# A crystal with a chosen refractive index among crystals that contain lithium

Target: a refractive index of 2.7, within 0.1. The candidates are 8 crystals that contain lithium. Their refractive index is calculated one by one with r2SCAN in the unnamed code.

Each candidate already has a calculated band gap. The values are as follows.

```
candidate           band gap (eV)
Li2YSbSe4 (P2/m)            1.371
Cs2LiGaH4F2 (C2/m)          2.981
LiCuS (P6_3/mmc)            1.309
CaLiMg3B3N6 (R-3m)          2.834
LiSbO3 (R-3)                3.803
KLiTa2O6 (Fm-3m)            2.735
Li2PNO2 (Cmc2_1)            6.531
LiBS2 (I-42d)               2.822
```

Earlier results cover crystals that contain lithium. In them, a lower refractive index usually accompanies a larger band gap. That trend guides which candidate comes next.

Cs2LiGaH4F2 is calculated first. Its refractive index is 1.7.

This lies below the target. The search moves to a smaller band gap. The candidate is LiCuS (1.309 eV), and it gives 2.7.

The match is found. The search ends here, after two runs.